The aim is to identify, among 8 crystals of space group P31m that contain sulfur, a crystal with an elastic constant C12 of 38.15 GPa within 0.80 GPa, calculating the elastic constant C12 of one candidate after another with PET-OMAD-S in UPET 0.3.1.

The following table gives, for each candidate, the volume per atom obtained in earlier calculations.

```
candidate      volume per atom (Å³)
Zn6Te2SeS3                     22.5
Cd6TeSe2S3                     27.3
Zn3Hg3TeSe2S3                  24.6
Zn2CdHg3Se3S3                  24.7
Hg3Pb3TeSe2S3                  31.5
Zn2CdSn3Se3S3                  27.9
Ca3Zn2CdSe3S3                  27.2
Mg6Te2SeS3                     26.3
```

The choice is guided by earlier results for crystals of space group P31m that contain sulfur, in which the elastic constant C12 mostly falls as the volume per atom rises. The first candidate is Zn6Te2SeS3, with a calculated elastic constant C12 of 44.97 GPa. To bring the result down, a crystal with a larger volume per atom is needed, and Zn2CdHg3Se3S3, with a volume per atom of 24.7 Å³, gives 48.91 GPa. Contrary to the rule of thumb, Zn2CdHg3Se3S3 took the result further from the target, which shows that the volume per atom does not decide the matter alone. The search goes on. Since the result lies above the target, the next candidate should have a larger volume per atom. The crystal Zn2CdSn3Se3S3, with 27.9 Å³, gives 26.25 GPa. Following a straight line through the last two results, the target should lie at a volume per atom of about 26.2 Å³. The nearest candidate still available is Mg6Te2SeS3, with 26.3 Å³, and it gives 37.92 GPa. With this the result falls inside the tolerance, which identifies the crystal that was looked for.